Which of 11 crystals of four elements has a mean nearest-neighbour distance of 2.0346 Å, within 0.0300 Å? The mean nearest-neighbour distance is calculated with SevenNet-0 in SevenNet, one candidate at a time. Each candidate comes with a known mean atomic mass:

```
candidate             mean atomic mass (u)
Hf2SiGeO8 (P-1)                         49
ZrHf2TiN4 (C2/m)                        69
Ti2Ta2P3N (I4/mmm)                      71
Si2SnCO8 (C2)                           26
PdPt5SiGe2 (Amm2)                      139
K2LiFeF6 (P-3m1)                        25
HfTiSn2O6 (Fm-3m)                       56
Ta3NbCr2N6 (P3)                         69
NdAl3NiPd (P6_3/mmc)                    65
CaNi4Si2Pb (P-6m2)                      67
HfTaSiO6 (Imm2)                         54
```

Earlier results for crystals of four elements link mean atomic mass and mean nearest-neighbour distance: where the mean atomic mass is higher, the mean nearest-neighbour distance is mostly larger. This rule guides the search.

First up is HfTiSn2O6, with a result of 2.1600 Å. That is too high, so a crystal with a lower mean atomic mass comes next: Hf2SiGeO8, with 49 u. It gives 1.8744 Å. A straight line through the last two results puts the target at a mean atomic mass of about 53 u. Of those left, HfTaSiO6 comes nearest (54 u), and it gives 1.9828 Å. No untried candidate has a mean atomic mass between 54 u and 56 u, which is where the results so far and the search rule put the wanted crystal. The search therefore stops. Its closest result was 1.9828 Å, for HfTaSiO6.